For Pd5IrSi2Ge (Amm2), the volume per atom depends on the biaxial strain in the (010) plane. We look for the setting that gives 14.42 Å³, within 0.03 Å³, using PET-OMAD-S in UPET. Runs can only be made at -3, -1.5, 0, +1.5 and +3 %.

At +3 %, the starting point, the value comes out as 14.57 Å³. Here the result is too high. Since stretching a crystal usually gives it more volume, we can tell where to look rather than guess. The next run uses +1.5 %, and it yields 14.40 Å³.

We are now within the tolerance, and the search is complete. If we interpolate between the runs, 14.42 Å³ is reached exactly at roughly +1.68 %.